# Finding the pressure that gives BP (zinc blende) a chosen volume per atom

Which pressure gives BP (zinc blende) a volume per atom of 9.71 Å³? The tolerance is 0.06 Å³. Runs with PBE in the unnamed code settle this. The permitted settings are -2, -1, 0, 1.8, 4.2, 9, 30, 45, 50 and 60 GPa. Runs at other settings are not possible.

At 0 GPa the result is 11.76 Å³. It is known that pressure lowers the volume per atom. The value reached so far is too high. The next run therefore uses 4.2 GPa. Its result is 11.47 Å³. A straight line through the two latest points reaches the target at roughly 29.7 GPa. The setting 30 GPa comes closest. The run there gives 10.21 Å³. A linear estimate from the last two runs puts the target near 40.2 GPa. The run is made at 45 GPa, the closest setting. The result is 9.69 Å³. The result matches the target of 9.71 Å³ within the tolerance. The search stops after four runs.